**Screening crystals of four elements by band gap**

The question is which of 14 crystals of four elements comes within 0.1 eV of a band gap of 2.1 eV. Calculations with optB88-vdW in SIESTA 5.4.2 check one candidate at a time.

From earlier calculations, the candidates have the following formation energies:

```
candidate     structure  formation energy (eV/atom)
Ba3HfTi2O9        P-3m1                     −3.6263
TiSiSn2O8          C2/m                     −2.3364
YTaIBr7              P1                     −1.6635
ScSbTe2Se           R3m                     −0.8483
AlGaIn4N6          P3m1                     −0.4384
Ti3ReSe3S5         P3m1                     −1.1474
CdPbPF           P4/nmm                     −0.9545
Mg2ZnCdO4        P4/mmm                     −2.1587
Ti2TaAl2W3           C2                     −0.1299
CdGe2SnO5          P3m1                     −1.1394
ScNbPS2             R3m                     −1.4748
Sn2Pb4Sb2O13       Imm2                     −1.5207
Mg4SiSnO8         F-43m                     −2.8159
Zn2Cd3HgTe6        P3m1                     −0.3220
```

Among crystals of four elements, earlier results show that a higher formation energy mostly goes with a smaller band gap. This guides the choice.

1. The first calculation treats Mg2ZnCdO4 and yields 0.3 eV.
2. The result falls short of the target. We move to a lower formation energy and pick Ba3HfTi2O9 (−3.6263 eV/atom), which gives 2.1 eV.

The value falls within the tolerance, which makes this the crystal the search looks for.